**Screening crystals that contain sulfur for a target band gap**

We look among 15 crystals that contain sulfur for one with a band gap of 2.66 eV, within 0.10 eV. The band gap is calculated for one candidate at a time, with PBE+D4 in VASP 6.6.1. All geometries had been optimized with PBE before this work.

Below, each candidate appears with its known mean atomic mass.

| candidate | mean atomic mass (u) |
|---|---|
| Be2SeS (P-4m2) | 32.26 |
| MgCdSeS (P3m1) | 61.94 |
| ZnCuSeS (P3m1) | 59.99 |
| Mg5TeSe3S (Imm2) | 51.81 |
| Be4Se3S (P-43m) | 38.13 |
| BeS (zinc blende) | 20.54 |
| InCuSeS (R3m) | 72.35 |
| Zn3TeSeS (P3m1) | 72.46 |
| GaTlTeS (Pm) | 108.44 |
| ZnS (P6_3mc) | 48.72 |
| CdS (wurtzite) | 72.23 |
| Cd8Te6SeS (Pmm2) | 110.99 |
| Zn2CdHgS4 (P3m1) | 71.50 |
| Cd2SeS (R-3m) | 83.96 |
| Be4SeS3 (P-43m) | 26.40 |

In earlier results for crystals that contain sulfur, a smaller band gap mostly comes with a higher mean atomic mass. Candidates are chosen with this in mind.

For ZnCuSeS, the first candidate, the band gap is 0.00 eV. Since the value is too low, we try BeS. Its mean atomic mass of 20.54 u is lower. The result is 3.15 eV. A straight line through the last two results puts the target at a mean atomic mass of about 26.68 u. Of the remaining candidates, Be4SeS3 comes nearest, at 26.40 u. It gives 2.66 eV. The result is close enough to 2.66 eV, so this is the crystal looked for.